We determine the biaxial strain in the (0001) plane at which the minimum direct gap of AlGaIn2O6 (P-6m2) reaches 1.921 eV to within 0.010 eV, using PBE calculations in VASP 6.6.1. The search is restricted to the discrete settings -1, 0, +1 and +2 %.

Starting at −1 %, we obtain 1.998 eV. The starting setting lay at the end of the available range and produced a value that was too high. Only settings on one side are thus admissible, and 0 %, tested next, gives 1.917 eV.

The result agrees with 1.921 eV to within the tolerance, so the search ends here, after two runs in total. Interpolation indicates that exactly 1.921 eV corresponds to roughly −0.05 %.